This brief looks for the biaxial strain in the (0001) plane at which GeS (R3m) has a mean nearest-neighbour distance of 2.51 Å, to within 0.01 Å. The calculations use rev-vdW-DF2 and are run with VASP 6.6.1. For reference, the available settings are -3, -2, -1 and 0 %, and no others.

The first run, at 0 %, gives 2.56 Å. The current value is too high. From physics, stretching a crystal usually moves its atoms apart, so the search steps to −2 %. This gives 2.53 Å. A straight line through the last two runs reaches the target at about −3.3 %. The nearest available setting is −3 %, which gives 2.51 Å. The value is now close enough to 2.51 Å, and the search ends after three runs.